**Minimum direct gap among sheets that contain selenium**

Our aim was to find a candidate among 10 sheets that contain selenium with a minimum direct gap within 0.040 eV of 1.349 eV. The calculations were done one crystal at a time in the unnamed plane-wave code with PBE+D3(BJ).

We start from the mean nearest-neighbour distances of the candidates, which were calculated before:

| candidate | form | mean nearest-neighbour distance (Å) |
|---|---|---|
| MgSbSe3 | single layer | 2.5630 |
| Pt3Se4S2 | single layer | 2.4498 |
| WMoSe3S | 2 layers | 2.4689 |
| W2SeS3 | 3 layers | 2.4276 |
| Sn4Se7S | single layer | 2.6899 |
| Hf2Se3S | single layer | 2.6179 |
| PtTeSe | single layer | 2.5969 |
| AgBiP2Se6 | single layer | 2.3357 |
| PtSnSe4 | 3 layers | 2.5611 |
| Ga2SeS | 4 layers | 2.3932 |

To pick candidates, we used a trend from earlier results for sheets that contain selenium. There, a larger mean nearest-neighbour distance mostly comes with a smaller minimum direct gap. The first candidate is MgSbSe3, and its minimum direct gap comes out as 1.172 eV. That falls short of the target. Moving to a smaller mean nearest-neighbour distance, we tried WMoSe3S at 2.4689 Å, which gives 1.208 eV. Since this is too low, the next candidate should have a smaller mean nearest-neighbour distance. We chose W2SeS3 (2.4276 Å) and got 0.896 eV. The result for W2SeS3 is further from the target than before, which the rule of thumb did not predict. The mean nearest-neighbour distance is only part of the story, and the search goes on. Since the value falls short of the target, the next candidate should have a smaller mean nearest-neighbour distance. The choice falls on AgBiP2Se6 (2.3357 Å), which gives 1.556 eV. The linear estimate from the last two results is a mean nearest-neighbour distance of about 2.3645 Å. We chose Ga2SeS, the nearest of those left at 2.3932 Å, and got 1.331 eV. So the answer is Ga2SeS, with a value of 1.331 eV. Getting there took five runs.